So for ZnS (zinc blende), we're looking for the share of Zn replaced by Cd where the mean nearest-neighbour distance comes out at 2.3716 Å, within 0.0050 Å. The runs are LDA, done in VASP. We can't pick any setting we like. We can run at 0, 25, 50, 75 and 100 %, and only there.

We start at 25 %. That gives 2.3298 Å.

That's too low. One run doesn't tell us which way to go. So we try 50 % next. It gives 2.3577 Å.

Right direction, too small a step. Next is 100 %. Result: 2.4998 Å.

So the target lies between the results at 50 % and 100 %. We pick 75 %, which sits between them. It gives 2.3830 Å.

So the search ends without a match. The target is 2.3716 Å. It sits between 50 % and 75 %. There is no setting between those two. The best we have is 75 %, which gives 2.3830 Å. A linear estimate puts the target at about 64 %.

This table collects the runs we just went through, in order.

| share replaced (%) | mean nearest-neighbour distance (Å) |
|---|---|
| 25 | 2.3298 |
| 50 | 2.3577 |
| 100 | 2.4998 |
| 75 | 2.3830 |